This search uses PET-OMAD-S+D3(BJ) in UPET to find the biaxial strain in the (001) plane at which BaCl2 (Pnma) reaches a volume per atom of 26.2 Å³ within 0.1 Å³. Runs were not possible at arbitrary settings. We could use -3.6, -2.4, -1.2 and 0 % and no others.

The first run, at 0 %, gives 27.2 Å³. The result so far is too high. Since stretching a crystal usually gives it more volume, the next setting should lie on the side that corrects this, so we ran -2.4 %, which gave 26.5 Å³. Drawing a straight line through the last two results, we expect the target near -3.4 %. We take the closest setting we can, -3.6 %, and get 26.2 Å³. The value is within the tolerance, which completes the search after three runs.